**Maximum atomic spin moment across films that contain oxygen: a search for a target value**

The target is a maximum atomic spin moment of 1.5 μB, with a tolerance of 0.1 μB. We compute candidates from 11 films that contain oxygen one after the other, using r2SCAN in VASP.

Before the search starts, we list the density of states near the Fermi level of each candidate from earlier calculations.

| candidate | crystal structure | film | DOS within 0.2 eV of the Fermi level (states/eV per atom) |
|---|---|---|---|
| CrO2(100) | P4_2/mnm | 11.0 Å | 0.31 |
| TiNbO4(100) | I-4m2 | 3.9 Å | 0.40 |
| CrAg2O2(10-10) | P-3m1 | 5.0 Å | 0.30 |
| HfVO4(010) | Cmmm | 9.9 Å | 0.21 |
| Sr2FeO3(001) | Immm | 12.4 Å | 0.12 |
| Ba2FeBiO6(110) | Fm-3m | 11.7 Å | 0.05 |
| Sr2VO4(001) | I4/mmm | 12.6 Å | 0.32 |
| VO2(101) | P4_2/mnm | 9.5 Å | 0.27 |
| CoPtO2(11-20) | R-3m | 7.0 Å | 0.31 |
| NbCrO4(100) | I-4m2 | 5.8 Å | 0.09 |
| Mo3Se2O4(111) | – | 8 Å, Se at the surface | 0.53 |

Among films that contain oxygen, a higher density of states near the Fermi level has mostly gone together with a smaller maximum atomic spin moment in earlier results, and the search makes use of this. The search opens with Sr2FeO3(001). Its maximum atomic spin moment is 3.6 μB. Since the result is too high, we go to a higher density of states near the Fermi level: TiNbO4(100), at 0.40 states/eV per atom, gives 0.0 μB. A straight line through the last two results puts the target at a density of states near the Fermi level of about 0.28 states/eV per atom. Among the remaining candidates VO2(101) comes nearest (0.27 states/eV per atom), and it gives 1.5 μB. The result lies within the tolerance. We take this crystal as the answer and end the search.